Using the chgnet package with CHGNet 0.3.0+D3(BJ), a series of runs is made to locate the strain along [0001] under uniaxial stress at which the mean nearest-neighbour distance of Sc2InN3 (P-3m1) matches 2.249 Å to within 0.001 Å. Runs may be carried out at -2, -1, 0, +1 and +2 %, and at no other settings.

Starting at -2 % yields 2.243 Å. It is known that stretching a crystal usually moves its atoms apart. With the present value too low, the search therefore moves to 0 %, which returns 2.249 Å. This falls within tolerance, so the search is complete after two runs.